Which of 10 crystals of three elements has an effective hole mass of 0.46 mₑ, within 0.04 mₑ? The effective hole mass is calculated for one candidate at a time with optB88-vdW in SIESTA. All structures had first been relaxed with PBE. The properties were then calculated with another method. The table below lists the minimum direct gap for each candidate. These values come from earlier calculations.

```
candidate,structure,minimum direct gap (eV)
Li4AgBr5,I4/mmm,3.46
LuYO3,P-3m1,4.18
PbTiO3,cubic perovskite,1.71
HfSiC2,P3m1,0.98
Al5GaN6,P31m,3.82
LiInS2,R3m,0.61
ZnCd4Te5,Imm2,0.57
GaAlP2,P3m1,1.67
ScIn5N6,Pmm2,0.31
Al3InO6,R3,3.62
```

For crystals of three elements, earlier results give a useful rule: when the minimum direct gap is larger, the effective hole mass is mostly larger too. The choice below follows this rule.

1. Candidate 1 is GaAlP2, with a calculated effective hole mass of 0.31 mₑ.
2. The result is below the target. The next choice is a crystal with a larger minimum direct gap: PbTiO3, at 1.71 eV. It gives 0.45 mₑ.

This crystal meets the target of 0.46 mₑ within the tolerance. The search ends here, after two runs.